A crystal with a maximum zone-centre phonon frequency without LO shift of 370 cm⁻¹ (tolerance 10 cm⁻¹) is sought among 8 crystals of four elements. Each candidate is calculated in turn, using r2SCAN in VASP. Candidates and their mean atomic masses, known in advance:

```
candidate	structure	mean atomic mass (u)
Ga4SbAsP2	R3m	67
K4CdAsP	R3m	54
MgCd3Se2S2	R3m	73
Cu3AsSe3S	R3m	67
AlInSbAs	P-4m2	85
SrTi2PbO6	P4mm	49
YScIn2N4	P3m1	52
Al3Ga2InP6	Pm	43
```

Among crystals of four elements, earlier results indicate that a higher mean atomic mass mostly goes with a lower maximum zone-centre phonon frequency without LO shift. The choice of candidates was guided by this.

First run, SrTi2PbO6: maximum zone-centre phonon frequency without LO shift 776 cm⁻¹. The value exceeds the target. A higher mean atomic mass is chosen, that of AlInSbAs (85 u), giving 340 cm⁻¹. Since the result is too low, Ga4SbAsP2 follows, its mean atomic mass being lower at 67 u. It gives 369 cm⁻¹. Ga4SbAsP2 meets the target with 369 cm⁻¹, after three runs.